### Matching a set minimum direct gap: survey of crystals that contain copper

This memo sets out a search among 8 crystals that contain copper for a minimum direct gap of 1.24 eV within 0.04 eV, calculating one candidate at a time with RPBE in SIESTA. Relaxed structures from r2SCAN served as the starting point for these calculations.

Known values of mean atomic mass for the candidates are as follows.

| candidate | structure | mean atomic mass (u) |
|---|---|---|
| CdCu2SiTe4 | I-42m | 97.25 |
| ScCuTe2 | P3m1 | 90.93 |
| ZnCu2SiTe4 | I-42m | 91.37 |
| KCuO | I4/mmm | 39.55 |
| NaCuO | I4/mmm | 34.18 |
| CuSbTeSe | R3m | 97.97 |
| RbCuO | I4/mmm | 55.00 |
| CsCuO | I4/mmm | 70.82 |

For crystals that contain copper, previous results indicate that the minimum direct gap is mostly smaller where the mean atomic mass is higher. The choice of the next candidate follows this trend.

1. CdCu2SiTe4 was calculated first and gives 0.55 eV.
2. The value falls short of the target. We therefore moved to RbCuO, whose mean atomic mass is lower at 55.00 u, and obtained 1.25 eV.

That matches the target of 1.24 eV, so this is the crystal being looked for.